Searching crystals that contain oxygen for a wanted effective electron mass

Which of 11 crystals that contain oxygen has an effective electron mass of 0.48 mₑ, within 0.02 mₑ? The effective electron mass is calculated with RPBE in SIESTA 5.4.2, one candidate at a time. From earlier calculations, the band gap is already known for each candidate:

```
candidate           structure  band gap (eV)
HfSi2GeO8                Immm          1.741
Ba2Br2O                  Cmmm          3.048
Sc3AlO6                    R3          4.296
LiZrHfBiO6                I-4          2.035
MgZnCdO3                   Cm          1.102
KLaHf2O6                 Amm2          3.448
Sr3ZrHfTiO9              Amm2          2.488
YAlO3        cubic perovskite          2.897
Al2GaInO6                  R3          2.705
Na2TaNbO6                  R3          2.547
AlInO3                    R3c          2.050
```

In earlier results for crystals that contain oxygen, crystals with a larger band gap mostly show a larger effective electron mass. That is the rule used here to select candidates.

1. The search begins with Al2GaInO6, whose effective electron mass is 0.27 mₑ.
2. The result is too low, so the search moves to a larger band gap. For YAlO3, with 2.897 eV, the value is 0.48 mₑ.

This crystal matches the target of 0.48 mₑ within the tolerance, so it is the one we were looking for.